Adjusting strain along [010] under uniaxial stress to set the band gap of ZnCdSeS (Pm)

The aim is to find the strain along [010] under uniaxial stress at which the band gap of ZnCdSeS (Pm) equals 1.344 eV to within 0.009 eV. Calculations were performed with r2SCAN in VASP. Within this data set, the setting takes the values -2, -1, 0, +1 and +2 % only.

The initial calculation at -2 % yields 1.321 eV. An end setting was used first and its value is too low. Only one side is left to search, and -1 % comes next, with 1.364 eV. The results at the neighbouring settings -2 % and -1 % enclose the target of 1.344 eV, and both miss it by more than the tolerance. The closest value, 1.364 eV, belongs to -1 %. Linear interpolation places the target near -1.5 %.